## Searching crystals that contain lanthanum for the desired volume per atom

This section follows a search through 13 crystals that contain lanthanum for a volume per atom of 18.28 Å³, with a tolerance of 0.70 Å³, where each candidate was calculated in turn with LDA in the unnamed plane-wave code.

The mean atomic mass, already known for each candidate, is listed in the following table.

```
candidate	structure	mean atomic mass (u)
LaFeO3	cubic perovskite	48.55
LaIO	P4/nmm	93.94
La2I3F3	Amm2	89.44
La2Co3AuSi4	P-4m2	76.39
La2Fe3AuSi4	P-4m2	75.47
LaAlO3	cubic perovskite	42.78
LaBiTe2O	P4/nmm	123.82
LaScNb2O8	C2	41.47
La3ScO6	Cm	55.77
LaAlSnPbO6	F-43m	58.78
LaMnGe	P4/nmm	88.83
La2TiVO6	Fm-3m	47.26
LaY4N5	R-3m	56.46
```

Earlier results for crystals that contain lanthanum show that those with a higher mean atomic mass mostly have a larger volume per atom, and this guided the choice of candidates.

1. The search begins with La2Co3AuSi4, which gives a volume per atom of 16.04 Å³.
2. Since the result lies below the target, the next candidate has a higher mean atomic mass. It is La2I3F3, at 89.44 u, and it gives 27.44 Å³.
3. To bring the value down, the search moves to a lower mean atomic mass and takes LaMnGe (88.83 u), which gives 19.70 Å³.

Taken together, the results so far and the rule guiding the search place the sought crystal at a mean atomic mass between 76.39 u and 88.83 u. None of the untried candidates falls in that interval, so the search ends here without a match. The nearest result was that of LaMnGe, at 19.70 Å³.